**Searching crystals of four elements for a target Debye temperature**

This section looks for a crystal among 13 crystals of four elements whose Debye temperature is 425.1 K, within 10.0 K. Candidates are calculated one after another with r2SCAN in the unnamed plane-wave code. Below, each candidate is shown with its mean atomic mass, which is available in advance.

| candidate | mean atomic mass (u) |
|---|---|
| MgZr2IN3 (P4/mmm) | 53.67 |
| Cd2SiGeAs4 (I-4) | 78.15 |
| Ge2SnPbSe4 (P4/mmm) | 98.38 |
| ZrHfGe2O8 (I-4) | 45.25 |
| HfNbCN (P4/mmm) | 74.35 |
| HfZn3AlGa2 (C2/m) | 77.29 |
| AlGaIn2O6 (R3) | 42.23 |
| TiAlRuW (F-43m) | 89.94 |
| Y3ScPt4Bi4 (P-43m) | 160.66 |
| AlGa2In3As6 (P31m) | 80.03 |
| Mg4ZnCdO6 (Pm) | 30.92 |
| AlGaPN (P222_1) | 35.42 |
| Al5RhWMo (P4/mmm) | 64.70 |

Within crystals of four elements, earlier results point to a lower Debye temperature for those with a higher mean atomic mass, in most cases. This serves as a guide in the search.

The search begins with AlGaPN, which gives 583.3 K.

That is too high, so a crystal with a higher mean atomic mass comes next: HfZn3AlGa2, with 77.29 u. It gives 344.4 K.

By a linear estimate from the last two results, the target corresponds to a mean atomic mass of about 63.15 u. Among those left, Al5RhWMo is nearest with 64.70 u. It gives 429.1 K.

Here the search is complete. This is the crystal that matches 425.1 K.